At which biaxial strain in the (001) plane does CdZnS2 (P-4m2) have a mean nearest-neighbour distance of 2.406 Å, within 0.001 Å? This is determined with Stillinger-Weber calculations in LAMMPS. Calculations can be set up at -0.5, 0, +0.5 and +1 % and at no other settings.

Starting at 0 % gives 2.402 Å.

The current value is too low, and stretching a crystal usually moves its atoms apart. The search therefore moves to +1 %. The result there is 2.411 Å.

A linear estimate from the last two runs puts the target at about +0.44 %. The run at +0.5 %, the closest setting, gives 2.406 Å.

This is close enough to 2.406 Å. The search is complete.